To find the biaxial strain in the (001) plane at which ZnAu (CsCl type) has a strain normal to the plane of -1.7 % (within 0.4 %), I ran a series of PBE calculations with VASP. Keep in mind that the available settings are limited to -2, -1, +1 and +2 %.

Starting at -1 %, the calculation yields 2.1 %. Because a crystal that is stretched in a plane usually gets thinner across it, a result that is too high points toward +1 %. Running that setting gives -2.0 %. That is within the tolerance of the target, so the search stops here.